We search 10 crystals of space group Amm2 for one with an effective electron mass of 0.193 mₑ to within 0.030 mₑ, running PBEsol calculations in CP2K one candidate at a time. The geometries used here come from an earlier relaxation with r2SCAN.

The table below lists the band gap for every candidate, taken from earlier calculations.

```
candidate,band gap (eV)
Sc5GaN6,0.70
KYSn2O6,1.28
ZrHf6SnO16,4.04
Y5GaN6,0.66
ZrSiGe2O6,2.51
ZrSiPb2O6,2.12
KYHf2O6,3.91
ZrSiSn2O6,1.89
KLaHf2O6,3.41
KHf2AsO6,3.25
```

For crystals of space group Amm2, earlier results suggest a simple guide: a larger band gap usually comes with a larger effective electron mass.

We start with KYHf2O6, whose effective electron mass comes out as 0.970 mₑ. That is too high, so the next candidate should have a smaller band gap: KYSn2O6, with 1.28 eV. It gives 0.208 mₑ. That matches the target of 0.193 mₑ, so this is the crystal we were looking for, found after two runs.